# Tuning the band gap of GaInSe2 (I222) by biaxial strain in the (001) plane

Search for the biaxial strain in the (001) plane that brings the band gap of GaInSe2 (I222) to 0.274 eV, within 0.006 eV. The values are calculated with r2SCAN in GPAW 26.7.0. The set of possible settings is fixed. It consists of -0.75, 0, +0.75 and +1.5 %.

First run: 0 %, giving 0.195 eV. A second run is needed to find the direction, since the value is too low. At +0.75 % it gives 0.235 eV. Draw a straight line through the last two results. It meets the target at roughly +1.48 %. Next run: +1.5 %, giving 0.278 eV. The target was 0.274 eV. This result is within the tolerance, so the search ends.